### Exercise: screening crystals of two elements for a chosen transverse speed of sound

Among 12 crystals of two elements, which one has a transverse speed of sound of 2.5 km/s, within 0.1 km/s? I find out with r2SCAN+rVV10 calculations in VASP, one crystal at a time. For each candidate I already have the mean atomic mass, shown in the table below.

| candidate | structure | mean atomic mass (u) |
|---|---|---|
| ScSe | NiAs type | 62.0 |
| Ag3Hg | Cu3Au type | 131.1 |
| EuTe | rock salt | 139.8 |
| WO3 | P4/nmm | 58.0 |
| LiCl | rock salt | 21.2 |
| Al3Ir | P-6m2 | 68.3 |
| HfAg3 | Cu3Au type | 125.5 |
| CrSi2 | P6_422 | 36.1 |
| TiO | Pm-3m | 31.9 |
| SnS | Pnma | 75.4 |
| TaRu3 | Cu3Au type | 121.0 |
| YN | rock salt | 51.5 |

To pick candidates, I rely on what earlier results show for crystals of two elements: those with a higher mean atomic mass mostly have a lower transverse speed of sound. I start with HfAg3. The calculation gives 1.5 km/s. I need a higher value, so I go to a crystal with a lower mean atomic mass. For SnS, with 75.4 u, I get 2.1 km/s. By a straight line through the two latest results, the target should lie at a mean atomic mass near 42.0 u. The remaining crystal closest to this is CrSi2 (36.1 u). Its result is 5.9 km/s. I draw a straight line through the last two points and read off a mean atomic mass of about 71.3 u. Among those left, Al3Ir (68.3 u) is nearest, and I get 2.4 km/s. So this crystal is the one I wanted, and I stop here.